This search targets a minimum direct gap of 1.294 eV (within 0.006 eV) for ZnCd3Se4 (P3m1) by varying the shear strain between [11-20] and [1-100]. All runs use GLLB-SC in GPAW 26.7.0. The geometries come from an earlier relaxation with PBE, not from the method used for the properties. The settings available to me were 0, +1.5, +3 and +4.5 %, and I have no results in between.

My first run, at 0 %, gives 1.364 eV. I began at an extreme of the setting range and obtained a value above the target. That left settings on one side only, and I continued with +3 %, which yielded 1.290 eV. This is close enough to 1.294 eV to meet the tolerance, and I stopped there. I estimate by interpolation between the runs that 1.294 eV exactly is reached at about +2.84 %.